Determination of the thickness of a film with (100) faces that gives YTiGe (P4/nmm) a specified density of states near the Fermi level

Calculations with PBEsol in VASP are used to find the thickness of a film with (100) faces at which the density of states near the Fermi level of YTiGe (P4/nmm) comes to 1.31 states/eV per atom, to within 0.01 states/eV per atom. Calculations are available only at 4, 6, 8 and 10 Å.

Initially, a run is made at 6 Å. It returns 1.48 states/eV per atom.
The value lies above the target, but with only one point the direction in which to proceed is undetermined. A run at 8 Å gives 1.31 states/eV per atom.
The value is thus close enough to the target of 1.31 states/eV per atom, and the search concludes.